**Which share of Pd replaced by Cu puts the maximum zone-centre vibration frequency of Pd (fcc) where we want it**

We want the share of Pd replaced by Cu at which Pd (fcc) has a maximum zone-centre vibration frequency of 258 cm⁻¹, give or take 2 cm⁻¹. The runs below use PBEsol in VASP. The settings available are 0, 25, 50, 75 and 100 %. No other values can be run.

The run at 50 % is the starting point, and it yields 243 cm⁻¹.

This falls short of the target. To find out which way to move, the next run is at 100 %, and it comes out at 257 cm⁻¹.

That meets the target within the tolerance, and the search ends here.